The task is to find, among 12 crystals of space group I4/mmm, a crystal with a formation energy of −0.599 eV/atom, give or take 0.020 eV/atom. Calculations with WC, carried out in GPAW 26.7.0, are made for one candidate after another.

The mean nearest-neighbour distance of every candidate is already known from earlier calculations, as the following table shows.

| candidate | mean nearest-neighbour distance (Å) |
|---|---|
| TaAl2Pt | 2.7952 |
| LaRu2Ge2 | 2.6090 |
| Al2Mo | 2.6753 |
| Ge3Te2Se | 2.8422 |
| Al2Ru | 2.5903 |
| LaFe2As2 | 2.4798 |
| SrCu2Ge2 | 2.6153 |
| LaCu2Ge2 | 2.5998 |
| Sn3Te2Se | 3.0261 |
| LaCo2Ge2 | 2.5020 |
| Pb3Te2Se | 3.1035 |
| K4Br2O | 2.7659 |

The choice of candidates is guided by what earlier results show for crystals of space group I4/mmm, namely that those with a larger mean nearest-neighbour distance mostly have a higher formation energy.

1. Taking LaCo2Ge2 first, we obtain −0.631 eV/atom.
2. Being below the target, the result points toward a larger mean nearest-neighbour distance, so we calculate Al2Ru (2.5903 Å) and find −0.653 eV/atom.
3. The calculation for Al2Ru goes against the rule of thumb, since the result moved away from the target. Other factors besides the mean nearest-neighbour distance matter, but we continue the search. Because the last value is too low, the next candidate should have a larger mean nearest-neighbour distance. SrCu2Ge2, at 2.6153 Å, is chosen and yields −0.412 eV/atom.
4. Since the value lies above the target, we turn to a crystal with a smaller mean nearest-neighbour distance, namely LaCu2Ge2 with 2.5998 Å, and obtain −0.597 eV/atom.

With that, the search is over, since this crystal matches the target within the tolerance after four runs.